Which of 10 crystals of space group R-3m that contain nitrogen has an effective electron mass of 0.32 mₑ, within 0.02 mₑ? We calculate the effective electron mass with TPSS in VASP 6.6.1, one candidate at a time.

We know the minimum direct gap of each candidate from earlier calculations, and the table shows these values.

| candidate | minimum direct gap (eV) |
|---|---|
| GaInN2 | 0.73 |
| SrCN2 | 4.58 |
| YSc2GaN4 | 1.49 |
| YInN2 | 1.76 |
| InAlN2 | 2.14 |
| YGaN2 | 1.75 |
| Ca2NCl | 2.40 |
| ScInN2 | 2.36 |
| ScGaN2 | 2.75 |
| YAlN2 | 2.10 |

Earlier results for crystals of space group R-3m that contain nitrogen guide the search. In these crystals, the effective electron mass is mostly larger when the minimum direct gap is larger.

The first candidate, ScInN2, gives 0.69 mₑ.

Since the value is too high, we choose YSc2GaN4, with a smaller minimum direct gap of 1.49 eV. The calculation gives 0.31 mₑ.

This crystal is therefore the one the search looks for.